Among 16 crystals that contain tungsten, we want one whose mean nearest-neighbour distance comes to 1.997 Å, within 0.040 Å. Calculations run one candidate at a time with rVV10 in Quantum ESPRESSO. The following table gives the known mean atomic mass of each candidate.

```
candidate	mean atomic mass (u)
WMoTe4 (P-6m2)	131.70
Ta2WN3 (P-6)	97.96
WO3 (ReO3 type)	57.96
TiWN (P3m1)	81.90
TaWS4 (P-3m1)	82.17
TaWSe4 (P-3m1)	113.45
W7Mo (Im-3m)	172.85
W2Se3S (P3m1)	106.11
NbW7 (Im-3m)	172.47
W2MoN3 (P3m1)	84.28
WSe2 (P6_3/mmc)	113.93
WO2 (rutile)	71.95
TiWO5 (I4mm)	44.53
ZnWO4 (C2/c)	52.20
TaW7 (Im-3m)	183.48
WMo3Te8 (Pmm2)	124.37
```

For crystals that contain tungsten, earlier calculations suggest that the mean atomic mass and the mean nearest-neighbour distance tend to rise together: a higher mean atomic mass mostly means a larger mean nearest-neighbour distance. That guides which candidate to try. Our first calculation is for WMo3Te8 and gives 2.775 Å. The value lies above the target, and TiWO5, whose mean atomic mass of 44.53 u is lower, is tried next. The result is 1.867 Å. Drawing a straight line through the last two points, the target should sit at a mean atomic mass near 55.96 u. The closest remaining candidate is WO3 at 57.96 u, which gives 1.924 Å. The linear estimate from the last two results is a mean atomic mass of about 75.16 u. We take WO2, at 71.95 u the nearest one left, and get 1.994 Å. This is the crystal we were looking for, so the search stops here.